Searching crystals that contain zinc for a given minimum direct gap

Target: a minimum direct gap of 1.2 eV, with a tolerance of 0.1 eV, from a pool of 13 crystals that contain zinc. We calculate candidates one by one with r2SCAN in VASP. We already have the mean atomic mass of each candidate, shown below.

| candidate | mean atomic mass (u) |
|---|---|
| ZnIn2O4 (Pnma) | 51 |
| V2ZnO6 (C2/m) | 29 |
| Zn4Te3Se (P-4m2) | 90 |
| Zn2CdHg2S5 (Imm2) | 80 |
| Ba2ZnMoO6 (Fm-3m) | 53 |
| ZnInAgTe3 (Cm) | 112 |
| Na2ZnSiO4 (C222_1) | 25 |
| Zn5HgS6 (P3m1) | 60 |
| ZnHg2S3 (P3m1) | 94 |
| ZnCd2O3 (P-3m1) | 56 |
| MgZnCd2Se4 (Cm) | 79 |
| Zn2Cd3Se5 (R3m) | 86 |
| MgZn2O3 (P-3m1) | 34 |

We can use what is known for crystals that contain zinc. In earlier results, those with a higher mean atomic mass mostly had a smaller minimum direct gap, so that is how we pick. For Na2ZnSiO4, the first candidate, the minimum direct gap is 4.0 eV. Too high. We move to a higher mean atomic mass and take ZnHg2S3, with 94 u, which gives 0.4 eV. From the last two results, a straight line gives a mean atomic mass of about 79 u. Closest among the rest is MgZnCd2Se4 at 79 u, which gives 1.6 eV. Fit a straight line to the last two results and the target falls at a mean atomic mass of roughly 84 u. We take Zn2Cd3Se5, with 86 u, and get 1.1 eV. That is close enough to 1.2 eV. This crystal is the answer, and the search took four runs.